## Screening of crystals that contain titanium for a target density of states near the Fermi level

To identify a crystal with a density of states near the Fermi level of 0.37 states/eV per atom (tolerance 0.01 states/eV per atom) among 9 crystals that contain titanium, candidates were calculated sequentially with PBEsol in Quantum ESPRESSO.

Values of volume per atom for each candidate, from earlier calculations, are listed below.

```
candidate   structure  volume per atom (Å³)
TiRuS4           Cmmm                  17.9
Ti2TaC2N        P-3m1                  10.1
Ti2GaSi      P6_3/mmc                  16.7
TiPt           P4/nmm                  15.7
Ti4FeCoIr2       R-3m                  13.8
Ti4CN           I-4m2                  12.7
Hf4TiC5          R-3m                  11.8
TiNiSi4        P4/mmm                  14.4
TiAl2CoNi2       Amm2                  12.2
```

The selection uses a trend from earlier results for crystals that contain titanium: where the volume per atom is larger, the density of states near the Fermi level is mostly higher.

Hf4TiC5 is calculated first and gives 0.15 states/eV per atom.

Too low. Moving to a larger volume per atom, the next run is TiNiSi4 (volume per atom 14.4 Å³), with a result of 0.35 states/eV per atom.

The result falls short of the target. The next candidate has a larger volume per atom: TiPt (15.7 Å³), which gives 1.11 states/eV per atom.

Search status: closed, no match. Expected volume per atom of the wanted crystal: 14.4 Å³ to 15.7 Å³, as inferred from the completed runs and the search rule. Untried candidates in this interval: none. Closest result: TiNiSi4, with 0.35 states/eV per atom.